For SiGe3O8 (C2), the share of Ge replaced by Sn giving a volume per atom of 17.85 Å³ within 0.10 Å³ is searched for, using PBE as implemented in VASP. The settings considered here are restricted to 0, 33.3, 66.7 and 100 %.

The search is begun at 33.3 %, where 16.39 Å³ is found. As the value lies below the target and one run alone does not indicate the trend, 66.7 % is tried next, giving 17.58 Å³. Since the target was approached but not reached, the setting is moved further, to 100 %, resulting in 17.82 Å³. This lies within the tolerance, and the search was concluded after three runs.